**Tuning the maximum zone-centre phonon frequency without LO shift of MgSnN2 (R3m) by biaxial strain in the (11-20) plane**

Calculations with LDA in SIESTA are used to find the biaxial strain in the (11-20) plane at which MgSnN2 (R3m) attains a maximum zone-centre phonon frequency without LO shift of 652.14 cm⁻¹, to within 1.00 cm⁻¹. Runs can be carried out at 0, +1, +2 and +3 %, and at no other setting.

A first calculation at 0 % yields 666.42 cm⁻¹. The value from the first run, made at the end of the available range, is too high. The search accordingly moves to the settings that remain on one side, beginning with +1 %, which gives 658.83 cm⁻¹.

A linear estimate from the last two results places the target near +1.9 %. The closest setting available, +2 %, yields 651.92 cm⁻¹. With the result inside the tolerance, the search is complete after three runs.